Which of these 11 crystals that contain scandium reaches an effective hole mass of 0.44 mₑ? A miss of up to 0.01 mₑ is allowed. We compute the effective hole mass of one candidate after another, using r2SCAN+rVV10 in the unnamed code. Each candidate's band gap is already known from earlier work. Here they are.

```
candidate   structure  band gap (eV)
Sc2Se3           Pnma           0.44
Sc4GeTe7        P-3m1           0.65
Sc3AlGaN5         R3m           1.08
Sc4InN5          Immm           0.98
Y2ScGaN4          R3m           0.93
Sc4AlN5          Immm           0.60
Sc6GaN7          C2/m           0.64
ScGe2SbTe5       P3m1           0.40
Sc4BN5           C2/m           0.51
MgSc2Se4         R-3m           1.73
YSc2N3          P-3m1           0.32
```

Earlier results for crystals that contain scandium show a pattern. Those with a larger band gap mostly have a larger effective hole mass. This guides our choice.

Start with Sc6GaN7. The calculated effective hole mass is 0.42 mₑ. That is too low. So we pick a crystal with a larger band gap: Sc4GeTe7, whose band gap is 0.65 eV. It gives 0.44 mₑ. This is the crystal we were looking for.